Finding the biaxial strain in the (001) plane that gives TiAl (P4/mmm) a chosen Fermi velocity

This section asks what biaxial strain in the (001) plane brings the Fermi velocity of TiAl (P4/mmm) to 3.676 ×10⁵ m/s. A tolerance of 0.003 ×10⁵ m/s applies, and the calculations use PBEsol in GPAW 26.7.0. The accessible settings are limited to -3, -1.5, 0, +1.5 and +3 %.

Starting at -3 %, the calculation returns 3.747 ×10⁵ m/s. The opening run, at an outermost setting, returned a value above the target. All remaining candidates lie on one side of it. The search continues with 0 %, which gives 3.676 ×10⁵ m/s. The target of 3.676 ×10⁵ m/s is thus met within the tolerance. The search ends after two runs.